Dependence of the change in volume per atom of Ba3MgNb2O9 (P-3m1) on the pressure

The question here is which pressure gives Ba3MgNb2O9 (P-3m1) a change in volume per atom of -1.99 %, within 0.20 %. It is answered by a series of PET-OMat-S calculations in UPET 0.3.1. Calculations are available only at the settings 2.5, 5, 7.5 and 10 GPa.

A first calculation at 7.5 GPa gives a value of -5.14 %.

The first result falls short of the target. To learn which way the value changes, a second run is made at 2.5 GPa, and it yields -1.88 %.

The result falls within the tolerance, which ends the search after two runs.

Interpolation between the runs suggests that -1.99 % is reached precisely at about 2.67 GPa.